The question here is which biaxial strain in the (001) plane gives LiAlO2 (P4_12_12) a strain normal to the plane of -1.26 %, within 0.10 %, and we settled it with PET-MAD-S 1.6+D3(BJ) calculations in UPET. The available runs are restricted to -1.6, -0.8, +0.8 and +1.6 %, and intermediate settings were not computed.

The first run, at -1.6 %, gives 1.35 %. Given that a crystal that is stretched in a plane usually gets thinner across it, a value that is too high points toward +0.8 %, and the run there gave -0.62 %.

A linear estimate from the last two runs points to about +1.58 %. We used +1.6 %, as near to this as possible, and found -1.20 %. This lies within the tolerance around the target of -1.26 %, so the search ends after three runs.